The question addressed was at what biaxial strain in the (100) plane the band gap of Cs2CdPbBr6 (P4/mmm) would be 0.590 eV, with a tolerance of 0.004 eV. It was answered by a series of PBEsol calculations in Quantum ESPRESSO. Only the settings -1.5, 0, +1.5 and +3 % were accessible to the calculations.

The search began at +3 %, where the result was 0.619 eV. Because the opening run sat at an extreme of the range and its result exceeded the target, the search continued from the one side left open. Setting 0 % was tried next and yielded 0.566 eV. A linear estimate put the target at approximately +1.4 %. The closest setting that could be used was +1.5 %, where the result was 0.589 eV. This value satisfied the tolerance set for the target, and the search finished after three runs in total.